Searching crystals that contain phosphorus for a target minimum direct gap

The question is which of 9 crystals that contain phosphorus has a minimum direct gap of 2.5 eV within 0.1 eV. To answer it, we calculate the minimum direct gap with rVV10 in VASP, taking the candidates one by one. The starting point for these calculations was a set of structures already relaxed with PBEsol. The mean atomic mass of each candidate is known beforehand and is listed below.

```
candidate        mean atomic mass (u)
PdP2 (C2/c)                     56.12
Al3AsP2 (Imm2)                  36.30
Ga3AsP2 (Imm2)                  57.67
AlGaIn4P6 (Cm)                  61.82
Al4GaP5 (R3m)                   33.25
Ga6SbAsP4 (Cm)                  61.58
AlGaIn2P4 (I-4)                 56.28
Al6SbAsP4 (Cm)                  40.21
B2PN (I-42d)                    16.65
```

Among crystals that contain phosphorus, a higher mean atomic mass has mostly gone together with a smaller minimum direct gap in earlier results. We use this trend to decide which candidate to try next. Our first choice is Al6SbAsP4, for which we obtain 1.1 eV. Since the value is too low, the search turns to a lower mean atomic mass, choosing Al4GaP5 (33.25 u). It gives 2.1 eV. As the last result is too low, we pick B2PN, whose mean atomic mass of 16.65 u is lower, and find 2.5 eV. With this result inside the tolerance, we have found the crystal we were looking for.